To find the strain along [100] under uniaxial stress at which MnZn2Te3 (Imm2) had a mean nearest-neighbour distance of 2.6835 Å, within 0.0004 Å, a series of PBE calculations was run in the unnamed code. The calculations were restricted to the settings -1.6, -0.8, 0, +0.8 and +1.6 %, and no other values were accessible.

The first run, at 0 %, gave 2.6823 Å. Because stretching a crystal usually moves its atoms apart, and the value obtained so far was too low, the appropriate next setting was +1.6 %. It gave 2.6843 Å. A straight line through the last two runs reached the target at about +0.96 %. The nearest available setting was +0.8 %, which gave 2.6834 Å. This met the target within the tolerance, which concluded the search.